Goal for Ge2Sb2Te3Se2 (Cm): find the share of Te replaced by S that gives a volume per atom of 26.62 Å³, to within 0.20 Å³. Runs are done in SevenNet at the SevenNet-0 level. Runs can be done only at 0, 33.3, 66.7 and 100 %.

Run 1, at 66.7 %, yields 28.08 Å³. Too high so far, and one run does not show which way to go. A second run at 100 % gives 26.61 Å³. Target reached, and the search ends after two runs.